This section determines the share of Al replaced by B that brings the volume per atom of AlAs (zinc blende) to 20.630 Å³, to within 0.500 Å³, using PBEsol as implemented in VASP 6.6.1. Calculations are available only at the settings 0, 25, 50, 75 and 100 %.

A first calculation at 0 % gives a value of 22.928 Å³. First run: extreme setting, value too high. Only the settings on one side remain, so 25 % comes next. Result: 20.398 Å³. This meets the target of 20.630 Å³ within the tolerance, and the search concludes after two runs. Exactly 20.630 Å³ would correspond, by interpolation between the runs, to about 22.7 %.